The share of Cu replaced by Au at which the lattice parameter b of CuCl2 (C2/m) reaches 3.329 Å, within 0.002 Å, was determined by calculations with PBE+D3(BJ) in VASP. The answer has to be looked for among 0, 8.33, 16.67 and 25 %, since runs are possible at these settings only.

First, a run at 0 % was made, giving 3.316 Å.

Since the first run already used an extreme setting and its value came out too low, the search could only continue in one direction. The next run was made at 8.33 %, which gave 3.329 Å. The target of 3.329 Å is met within the tolerance, so no further runs were needed.